Which pressure gives InB5N6 (P-62m) a lattice parameter c of 6.2189 Å? A deviation of up to 0.0400 Å is accepted. The lattice parameter c is calculated with PET-OMAD-S+D3(BJ) in UPET 0.3.1. Calculations can be done for 0, 2, 4 and 6 GPa and for no other setting.

The first run, at 6 GPa, gives 5.8857 Å. The value so far is too low. Since pressure usually shortens the lattice parameters, the next setting is 2 GPa. It gives 6.2337 Å. This meets the target, 6.2189 Å, within the tolerance. The search took two runs. For exactly 6.2189 Å, interpolation suggests about 2.17 GPa.